Using VASP with rev-vdW-DF2, I determine at which biaxial strain in the (0001) plane the volume per atom of HfSnSe2S2 (P3m1) is 24.4 Å³, to within 0.1 Å³. The protocol allows runs at -1, 0, +1 and +2 % and at no other settings.

My first calculation is at 0 %, with a result of 24.1 Å³.

So far the value is too low. It is known that stretching a crystal usually gives it more volume. I therefore choose +2 % as the next setting and obtain 24.8 Å³.

A straight line through the last two runs reaches the target at about +0.9 %. The nearest available setting is +1 %, which gives 24.5 Å³.

With this the target is met, and I close the search after three runs.

I list the complete sequence of runs below, in the order in which I performed them.

| strain (%) | volume per atom (Å³) |
|---|---|
| 0 | 24.1 |
| 2 | 24.8 |
| 1 | 24.5 |